## Searching crystals of space group Cm for a chosen volume per atom

We have 11 crystals of space group Cm. We want one whose volume per atom is 13.2 Å³, give or take 0.2 Å³. Candidates are calculated one by one with EAM in LAMMPS.

We start from the mean atomic mass, which is known for all candidates:

| candidate | mean atomic mass (u) |
|---|---|
| Cu3AgPt | 99 |
| FeCo2Pd3 | 82 |
| TaAgW3 | 168 |
| CoCu | 61 |
| TaW3Mo3 | 146 |
| Co2CuPt | 94 |
| Ti2TaCo3 | 76 |
| CoNiCu | 60 |
| Fe2Co3Ni | 58 |
| NiAuPdPt | 139 |
| Fe6CoNi2Pd2Pt | 77 |

Among crystals of space group Cm, a higher mean atomic mass mostly goes with a larger volume per atom. We use this to choose the next candidate.

First up is Fe6CoNi2Pd2Pt, with a result of 12.2 Å³.

The result is below the target. We move to Cu3AgPt, with a higher mean atomic mass of 99 u. Its result is 13.3 Å³.

The search ends here. This crystal is the one.